**Tuning the change in volume per atom of Co (hcp) by pressure**

For Co (hcp), the pressure is sought that gives a change in volume per atom of −9.601 % to within 0.200 %. Each setting is evaluated with PET-OMat-S in UPET 0.3.1. Calculations are available only at 5, 10, 15 and 20 GPa, so the question can be answered only for these settings.

For the first run, at 15 GPa, the value obtained is −11.266 %. Because the value falls short of the target and one run gives no direction, the next calculation is made at 20 GPa, with the result −12.295 %. The last two runs, joined by a straight line, point to roughly 6.9 GPa. Since 5 GPa is the nearest setting available, it is calculated next and gives −8.117 %. According to a linear estimate from the last two runs, the target lies at about 10.3 GPa. A run at the nearest available setting, 10 GPa, gives −9.622 %. In total four runs were needed, as this result falls within the tolerance.